We want the minimum direct gap of Te3O4 (Pmmm) to be 0.626 eV, give or take 0.004 eV. The setting we change is the pressure. Each run is a PBE+D3 calculation in CP2K 2026.2. Pick from 2, 4, 6 and 8 GPa. Those are the only settings we can run.

The first try is at 8 GPa, and it gives 0.711 eV. Since the first setting was at the end of the list and gave a value that is too high, the remaining settings all lie on one side. We take 6 GPa. The result is 0.688 eV. A straight line through the last two runs reaches the target at about 0.6 GPa. The nearest available setting is 2 GPa. It gives 0.625 eV. That falls within the tolerance. We are done after three runs.